Which strain along [001] under uniaxial stress gives Pb2SeS (P4/mmm) the volume per atom we want

Take Pb2SeS (P4/mmm). Which strain along [001] under uniaxial stress gives it a volume per atom of 26.94 Å³, to within 0.04 Å³? We'll find out by running PBEsol in ABINIT. The choices are -2, -1, 0, +1 and +2 %. Those are the only settings we can run.

At 0 %, the result is 27.13 Å³. That's our starting point. Right now we are too high. Here is the physics: stretching a crystal usually gives it more volume. That points to -1 %. The result is 26.91 Å³. 26.91 Å³ at -1 %. That's close enough to 26.94 Å³, and we stop after two runs.